## K3Sb (Fm-3m): adjusting pressure to reach a set maximum zone-centre phonon frequency without LO shift

Runs with PBEsol in VASP 6.6.1 search for the pressure that brings the maximum zone-centre phonon frequency without LO shift of K3Sb (Fm-3m) to 124.3 cm⁻¹, within 0.7 cm⁻¹. Runs are possible only at 0, 0.5, 1 and 1.5 GPa.

The first run, at 0 GPa, gives 115.8 cm⁻¹.

Already at an end of the range, the first run gave a value that is too low. That leaves settings on one side only. Next is 1 GPa, which gives 124.5 cm⁻¹.

Close enough to 124.3 cm⁻¹. The search stops after two runs.